Screening crystals that contain manganese for a chosen value of the mean nearest-neighbour distance

Which of 15 crystals that contain manganese has a mean nearest-neighbour distance of 1.976 Å, within 0.030 Å, is settled here by calculating the candidates one after another with PBE in SIESTA. Listed below is the mean atomic mass of each candidate, which is already known.

| candidate | structure | mean atomic mass (u) |
|---|---|---|
| Rb2MnF6 | Fm-3m | 38 |
| MnZn3 | Cu3Au type | 63 |
| MnNi2Pt | Pmm2 | 92 |
| MnTe | I-4m2 | 91 |
| MnSnO3 | R3c | 44 |
| NbMnO4 | Cmmm | 35 |
| TiMnCo2 | Heusler | 55 |
| Mn2Sb | P4/nmm | 77 |
| MnCdO2 | Pmmm | 50 |
| MnCo4Pd2Pt | Pmmm | 87 |
| CsMn2P2 | I4/mmm | 61 |
| MnNi | CsCl type | 57 |
| Ba2MnFeO6 | P4/mmm | 48 |
| CaMn2AsP | P3m1 | 51 |
| MnTl2CoI6 | P-3m1 | 128 |

As earlier results for crystals that contain manganese show, those with a higher mean atomic mass tend to have a larger mean nearest-neighbour distance, which serves as a guide in choosing candidates.

1. The first candidate is MnTl2CoI6, with a mean nearest-neighbour distance of 3.005 Å.
2. With the value too high, Rb2MnF6 follows, having a lower mean atomic mass of 38 u. It gives 2.108 Å.
3. Next comes NbMnO4, chosen for its lower mean atomic mass of 35 u because the last result was too high, and it yields 1.969 Å.

This crystal is therefore the one that was sought.